The aim is to find the strain along [110] under uniaxial stress at which the density of SiO2 (P4_12_12) reaches 2.11 g/cm³, within 0.01 g/cm³. Calculations with PBE in VASP 6.6.1 are used. Only the settings -2, -1, 0, +1 and +2 % are accessible to the calculations.

At +1 %, the first run yields 2.14 g/cm³. Because stretching a crystal usually lowers its density, a value that is too high points to the next setting, +2 %. It gives 2.12 g/cm³. The result meets the target of 2.11 g/cm³ within tolerance, so the search stops here, after two runs.